Using PBEsol in Quantum ESPRESSO, we look for the pressure that gives TiC (rock salt) a mean nearest-neighbour distance of 2.1307 Å, within 0.0010 Å. Only a discrete set of settings can be examined here, namely 0, 3, 6 and 12 GPa.

A first calculation at 12 GPa yields 2.1169 Å. It helps here to recall that pressure usually brings the atoms closer together. The value obtained so far is too low, so the next run uses 3 GPa, on the side this indicates, and yields 2.1385 Å. Drawing a straight line through the last two results, we expect the target at about 6.2 GPa. The closest setting we can use is 6 GPa. It gives 2.1310 Å. At 6 GPa we obtain 2.1310 Å, which meets the target of 2.1307 Å. The search took three runs.